In this exercise, the biaxial strain in the (001) plane is varied until the in-plane stress of CuPd3 (Cmmm) lies within 0.4 GPa of 2.2 GPa. The in-plane stress is calculated with PET-OMAD-S in UPET. You may choose from -1.6, -0.8, +0.8 and +1.6 %, and no other settings are possible.

A first calculation at +1.6 % yields 4.2 GPa.

So far the result is too high, and it is known that more stretching needs more tensile stress. The search therefore continues with +0.8 % and obtains 2.1 GPa. That is close enough to 2.2 GPa to lie within the tolerance, so the search stops after two runs.